### Finding the pressure that gives CaO (rock salt) the wanted longitudinal speed of sound

This entry tracks the search for the pressure that brings the longitudinal speed of sound of CaO (rock salt) to 8.8 km/s, within 0.1 km/s, using PET-OMAD-S calculations in UPET 0.3.1. Keep in mind that results exist only at 0, 4, 8, 12 and 16 GPa.

At 0 GPa, the first result is 7.8 km/s. At the end of the range, the first run gave a value that is too low. That leaves settings on one side only. Next is 4 GPa, which gives 8.2 km/s. Still short of the target, though moving the right way. Going on to 12 GPa gives 8.6 km/s. Going by a straight line through the last two runs, the target should be at about 16.0 GPa. Running at the nearest setting, 16 GPa, gives 8.8 km/s. It is within the tolerance, so the search is done after four runs.